**Matching a chosen shear modulus within crystals that contain antimony**

Which of these 16 crystals that contain antimony comes to a shear modulus of 5.51 GPa within 1.00 GPa? Candidates are taken one at a time, with SevenNet-l3i5 calculations in SevenNet 0.13.0. From earlier work, the volume per atom of each candidate is as follows.

\begin{tabular}{lrr}
\hline
candidate & structure & volume per atom (Å³) \\
\hline
GaSbTe3 & Cc & 36.0 \\
Na4Zn4Sb2AsP & I4mm & 22.4 \\
AlIn2SbAs2 & Imm2 & 29.8 \\
Al3Ga3SbAs5 & P3m1 & 24.8 \\
Li6SbAsO8 & P2 & 9.3 \\
AlGa4SbAs3P & Cm & 24.2 \\
BiSbTe3 & Immm & 33.6 \\
In8Sb6AsP & Imm2 & 34.4 \\
Ni6Bi5Sb & R32 & 19.4 \\
Al8SbAs3P4 & R3m & 22.8 \\
Al2SbAs & P3m1 & 26.9 \\
K2Mg2SbAs & Imma & 30.5 \\
Al2Ga2InSbAs4 & Cm & 26.2 \\
AlGa2InSbAs3 & Cm & 26.5 \\
AlGa3In2Sb6 & Cm & 32.2 \\
SbAsO5 & C2/c & 14.0 \\
\hline
\end{tabular}

Previous results suggest that, for crystals that contain antimony, the shear modulus is mostly lower where the volume per atom is larger. Candidates are picked with this in mind.

We begin with In8Sb6AsP. Its shear modulus is calculated as 14.82 GPa. Above target, hence a candidate with a larger volume per atom: GaSbTe3, with 36.0 Å³, giving 4.99 GPa. With 4.99 GPa for GaSbTe3, the target of 5.51 GPa is met, and the search ends after two runs.